**Adjusting the biaxial strain in the (001) plane to set the in-plane stress of Sr2TiMnO6 (P4/mmm)**

Let us ask at what biaxial strain in the (001) plane the in-plane stress of Sr2TiMnO6 (P4/mmm) equals −2.844 GPa, allowing a tolerance of 0.500 GPa. The answer comes from calculations with PBE, made in VASP 6.6.1. Calculations are available only at the following settings: -1.6, -0.8, +0.8 and +1.6 %.

The first run, at −1.6 %, gives −5.843 GPa.

The value so far is too low. Since more stretching needs more tensile stress, the next setting lies on the side that corrects this, and it is +0.8 %. It gives 2.508 GPa.

A straight line through the last two runs reaches the target at about −0.74 %. The nearest setting available is −0.8 %, which gives −2.767 GPa.

That is within the tolerance, and the search stops here.